Goal: a band gap of 0.57 eV, within 0.04 eV, among 12 crystals of space group Pmm2 that contain selenium. Candidates are run singly with PBE in the unnamed plane-wave code. The table lists the volume per atom of every candidate, taken from earlier calculations.

| candidate | volume per atom (Å³) |
|---|---|
| Zn2Cd2TeSe3 | 27.98 |
| ZnCd3Se4 | 28.06 |
| ZnCdSeS | 24.67 |
| Hf3TiSe8 | 29.88 |
| MgZn2Se3 | 24.66 |
| Zn2CdHgSe4 | 26.69 |
| Cd4SeS3 | 26.90 |
| Zr3HfSe8 | 24.18 |
| TiSnPb2Se6 | 30.60 |
| Pb4Te2SeS | 32.05 |
| Zr2HfGeSe8 | 29.61 |
| ZnCd3Se2S2 | 26.20 |

Earlier results for crystals of space group Pmm2 that contain selenium mostly pair a larger volume per atom with a smaller band gap. The next candidate is chosen on that basis.

Candidate one, Zr2HfGeSe8, yields 0.00 eV. The result is below target. Next is ZnCd3Se2S2, with a smaller volume per atom of 26.20 Å³, giving 0.78 eV. Estimating linearly, the target corresponds to a volume per atom of about 27.12 Å³. Cd4SeS3, at 26.90 Å³, is run next and gives 0.82 eV. For Cd4SeS3, the result departs from the target despite its volume per atom. The search goes on. To bring the value down, ZnCd3Se4 (volume per atom 28.06 Å³, so larger) is tried: 0.57 eV. The result lies within the tolerance, so the search stops at this crystal.